Setting the strain along [100] under uniaxial stress so that LaCuSeO (P4/nmm) has the required transverse strain

Which strain along [100] under uniaxial stress gives LaCuSeO (P4/nmm) a transverse strain of 0.650 %, within 0.060 %? Runs with PBEsol in VASP settle this. Restrict the search to -2, -1, +1 and +2 %, since these are the only settings at which runs can be carried out.

The first run, at -1 %, gives 0.321 %. At present the value is too low. It is known that a crystal that is stretched in one direction usually shrinks across it, so the search moves to -2 %. This gives 0.652 %. The result agrees with the target of 0.650 % within the tolerance, so no further runs are needed. Exactly 0.650 % corresponds, by interpolation, to about -1.99 %.